Among 16 crystals that contain selenium, we look for one whose band gap comes to 1.545 eV within 0.060 eV, calculating the band gap with GLLB-SC in GPAW for one candidate after another. The crystal structures used here had been relaxed beforehand with r2SCAN+D3(BJ). What is known in advance is the mean atomic mass of each candidate, set out below.

| candidate | structure | mean atomic mass (u) |
|---|---|---|
| Ga4In2SeS5 | Cm | 62 |
| HgSnSe2 | R3m | 119 |
| Sb4Se3S3 | Pmn2_1 | 82 |
| SiSe2 | Ibam | 62 |
| Ga2TeSe | P6_3mc | 87 |
| Ga6TeSe5 | Cm | 78 |
| Pt2SnSe3S3 | P3m1 | 94 |
| Se5S | P1 | 71 |
| TiSn3Se4S4 | P-3m1 | 71 |
| Ga8Se5S3 | P3m1 | 66 |
| Ga4TeSe3 | P2/m | 80 |
| Al2Ga6Te3Se3S2 | Pm | 72 |
| Cd2AsPSe6 | R3 | 80 |
| WMoTe2Se2 | P-6m2 | 115 |
| WMoSe4 | P-6m2 | 99 |
| Sb4Te2Se3S | Cm | 101 |

Earlier results for crystals that contain selenium show that those with a higher mean atomic mass mostly have a smaller band gap. This guides the choice among the candidates.

The search starts with SiSe2, and the result is 3.264 eV.

Being too high, this points towards a higher mean atomic mass. The candidate WMoSe4, with a mean atomic mass of 99 u, gives 1.405 eV.

A linear estimate through the last two points gives a mean atomic mass of about 96 u for the target. The remaining candidate closest to this is Pt2SnSe3S3, with 94 u, and the calculation gives 0.871 eV.

The result for Pt2SnSe3S3 departs from the target, against the rule of thumb, which makes clear that the mean atomic mass is not all that counts. The search proceeds nonetheless. Being too low, this points towards a lower mean atomic mass. The candidate Ga6TeSe5, with a mean atomic mass of 78 u, gives 1.558 eV.

This is the crystal that was sought, and the search ends here.